# Worked exercise: screening crystals of space group I-4 for a given formation energy

Using MACE-MPA-0 in MACE 0.3.16, we calculated the formation energy of one candidate at a time, looking among 13 crystals of space group I-4 for a value of -0.513 eV/atom within 0.100 eV/atom. The volume per atom of each candidate was already known from earlier calculations and is listed below.

| candidate | volume per atom (Å³) |
|---|---|
| Ga2HgS4 | 23.899 |
| HfSi4GeP8 | 19.153 |
| LaScTaNbO8 | 12.943 |
| AlAg2BS4 | 19.026 |
| SrCaZrTiO6 | 12.924 |
| SrZrOsPbO6 | 13.698 |
| Sc2CuAgS4 | 22.964 |
| BaSrHfSnO6 | 14.260 |
| GeSnSe4 | 30.915 |
| SrCaHfTaO6 | 13.270 |
| YNbSi2O8 | 10.406 |
| Si5GeN8 | 10.053 |
| MgCdGe2As4 | 25.993 |

The choice was guided by earlier results for crystals of space group I-4: among them, a larger volume per atom mostly came with a higher formation energy.

Starting with Si5GeN8, we found a formation energy of -0.869 eV/atom. Since the value was below the target, the search moved to a larger volume per atom with LaScTaNbO8, at 12.943 Å³, which gave -3.229 eV/atom. The result for LaScTaNbO8 moved away from the target, against the rule of thumb, so volume per atom was not all that counted. The search went on. Since the value was below the target, the search moved to a larger volume per atom with MgCdGe2As4, at 25.993 Å³, which gave -0.183 eV/atom. From the last two results, a linear estimate gave a volume per atom of about 24.579 Å³. Of those not yet calculated, Ga2HgS4 was nearest at 23.899 Å³. It gave -0.553 eV/atom. The value was close enough to -0.513 eV/atom, and the search stopped with this crystal.